We look for a crystal with an elastic constant C11 of 261.49 GPa, within 20.00 GPa, among 9 crystals with the fluorite structure. Each candidate is calculated separately with LDA, using GPAW 26.7.0. The volume per atom of each candidate is already known from earlier calculations and is listed in the table below.

```
candidate  volume per atom (Å³)
PdGe2                     17.39
SiGe2                     18.73
CoSi2                     12.31
CeO2                      12.87
VO2                        8.40
HfO2                      10.39
GeSn2                     26.17
ZrO2                      10.46
NiSi2                     12.81
```

The search is guided by a trend seen in earlier results for crystals with the fluorite structure, where a larger volume per atom mostly comes with a lower elastic constant C11.

The first calculation, for SiGe2, yields an elastic constant C11 of 70.27 GPa. As the result falls short of the target, we turn to a crystal with a smaller volume per atom, namely NiSi2 (12.81 Å³), which yields 209.26 GPa. Joining the last two results with a straight line points to a volume per atom of about 10.59 Å³. Among those still untried, ZrO2 (10.46 Å³) is nearest, and its result is 586.12 GPa. A straight line through the last two results puts the target at a volume per atom of about 12.48 Å³. Of the candidates left, CoSi2 (12.31 Å³) comes nearest, and it gave 274.34 GPa. This crystal meets the requirement, and the search is complete after four runs.